## Finding the biaxial strain in the (0001) plane that gives Se (P3_121) a chosen maximum zone-centre phonon frequency without LO shift

For Se (P3_121), we look for the biaxial strain in the (0001) plane that gives a maximum zone-centre phonon frequency without LO shift of 236.16 cm⁻¹, to within 0.60 cm⁻¹. Each run is an r2SCAN+D3(BJ) calculation in GPAW. The choice is restricted to 0, +1, +2 and +3 %, since these are the only settings at which a run can be made.

At 0 %, the starting point, the result is 231.68 cm⁻¹. Starting at an end of the range gave a value that was too low. That leaves a single direction to search in, and the next choice is +1 %. It yields 234.92 cm⁻¹. The result has moved towards the target without reaching it, so we go further, to +3 %, and find 240.89 cm⁻¹. The target lies between the results at +1 % and +3 %, so we try +2 %, which lies between them. It gives 237.89 cm⁻¹. Between +1 % and +2 % the result passes 236.16 cm⁻¹, but there is no setting in between to try, and neither end lies close enough. We report +1 % as the closest, with 234.92 cm⁻¹. A linear estimate places the target near +1.4 %.